Finding the biaxial strain in the (0001) plane that gives Co3Ni4Cu3 (P3m1) a chosen in-plane stress

At which biaxial strain in the (0001) plane does the in-plane stress of Co3Ni4Cu3 (P3m1) reach -3.994 GPa, within 0.800 GPa? Calculations with MACE-MPA-0 in MACE answer this. The possible settings are -2, -1, +1 and +2 %. Values between them were not calculated.

The first run, at +2 %, gives 6.683 GPa. The result so far was too high. Since more stretching needs more tensile stress, the next run used -1 %. It gave -4.128 GPa. This is close enough to the target. The search took two runs in all. Interpolating between the runs, exactly -3.994 GPa corresponds to about -0.96 %.